Finding a crystal with a chosen density among crystals that contain lithium

We want a crystal with a density of 6.760 g/cm³, give or take 0.200 g/cm³, from a set of 10 crystals that contain lithium. Each candidate gets its own PBEsol calculation in GPAW. The mean atomic mass of every candidate is already known and listed below.

| candidate | structure | mean atomic mass (u) |
|---|---|---|
| LiZnFe2As2 | Pmma | 56 |
| Li2ZnGaAg4 | P4/mmm | 73 |
| LiIn2AgTe4 | I-4 | 107 |
| LiRuPb2 | Heusler | 131 |
| Li2S | P6_3/mmc | 15 |
| LiCuB2C2 | P-3m1 | 19 |
| LiTlGe | P6_3mc | 95 |
| Li3Pd | I4/mmm | 32 |
| Ba2SrCaLi4Bi4 | C2/m | 106 |
| Li2Ga | P-62m | 28 |

We can use a trend seen before in crystals that contain lithium: a higher mean atomic mass mostly comes with a higher density. It points to the next candidate. First up is Li2S, with a density of 1.630 g/cm³. The value falls short, so we pick LiTlGe, with a higher mean atomic mass of 95 u. Its result is 7.292 g/cm³. The result is too high. We move to Li2ZnGaAg4, whose mean atomic mass is lower at 73 u, and get 7.997 g/cm³. The rule of thumb fails for Li2ZnGaAg4, whose result moved away from the target. The mean atomic mass is clearly not the whole story. Since the result is too high, we turn to LiZnFe2As2, which has a lower mean atomic mass (56 u). It gives 6.626 g/cm³. This is the one. No further candidates are needed.